The target is a minimum direct gap of 1.68 eV for MoSeS (R3m), within 0.02 eV. The setting to vary is the biaxial strain in the (0001) plane. Each run uses rev-vdW-DF2 in VASP 6.6.1. We can run the calculation at -1.5, -0.75, 0, +0.75 and +1.5 %, and at no other setting.

First run: at +1.5 %, the value is 1.45 eV.

An extreme setting was tried first. The value there is too low. Only one direction is left open. Setting +0.75 % is run next. It yields 1.52 eV.

A straight line through the last two runs reaches the target at about −0.96 %. The nearest available setting is −0.75 %. It gives 1.68 eV.

This matches the target of 1.68 eV within the tolerance. The search ends after three runs.